I wanted to find, among 13 crystals that contain germanium, one with a band gap of 6.9 eV give or take 0.2 eV. Each candidate was calculated in turn with G0W0@PBE in VASP. The structures were relaxed beforehand with PBE, not with the method used for these values.

For each candidate I already had the mean atomic mass, shown in this table.

| candidate | mean atomic mass (u) |
|---|---|
| GeSnTe2 (Cm) | 111.63 |
| SiGePb2C4 (P3m1) | 70.39 |
| SiGe (P6_3mc) | 50.36 |
| Ge2Pb2TeSe3 (Cm) | 115.52 |
| SiGeSn2O8 (Pm) | 38.84 |
| Hf2Ni2SiGe (P-4m2) | 95.85 |
| SrMoGeO6 (P312) | 39.13 |
| YScSiGeO7 (P1) | 31.51 |
| SiGeSn2C4 (P3m1) | 48.27 |
| Zr2SiGeO8 (I-4) | 34.26 |
| Mg2SiGeO6 (R3) | 24.53 |
| Si5Ge6Sn (P-4m2) | 57.91 |
| Si2Ge3Sn (I-4m2) | 65.46 |

I chose the next candidate using a trend from earlier results: for crystals that contain germanium, a higher mean atomic mass mostly means a smaller band gap. First I calculated SiGe and got 0.7 eV. To bring the value up, YScSiGeO7 is chosen for its lower mean atomic mass (31.51 u). Result: 6.6 eV. The value is too low, so Mg2SiGeO6 is tried next for its lower mean atomic mass of 24.53 u. It gives 6.9 eV. So this is the crystal I was looking for.